This entry searches 13 crystals of space group P-6m2 for a Fermi velocity of 4.8 ×10⁵ m/s within 0.2 ×10⁵ m/s, calculating one candidate at a time by PBE in GPAW 26.7.0.

I list the volume per atom of each candidate as found in earlier calculations.

| candidate | volume per atom (Å³) |
|---|---|
| CrWN2 | 9.5 |
| Cu2BiBr | 21.3 |
| TiAl2Ag | 16.6 |
| AlWC2 | 11.7 |
| Cu2SeO | 13.2 |
| Pd2TeSe | 20.4 |
| NaAuHg | 23.2 |
| VMoN2 | 9.4 |
| SrCdP | 26.0 |
| Ni3Pd | 12.3 |
| CaAlSi | 22.4 |
| SrPbP | 29.9 |
| LiHfGa | 17.3 |

For crystals of space group P-6m2, earlier results show that a higher Fermi velocity mostly comes with a larger volume per atom. This guides my choice among the candidates. The first candidate is SrPbP, and its Fermi velocity comes out as 6.6 ×10⁵ m/s. That is too high, so I turn to a crystal with a smaller volume per atom: SrCdP, whose volume per atom is 26.0 Å³. It gives 4.7 ×10⁵ m/s. The result 4.7 ×10⁵ m/s for SrCdP lies close enough to 4.8 ×10⁵ m/s, and I stop here, having made two runs.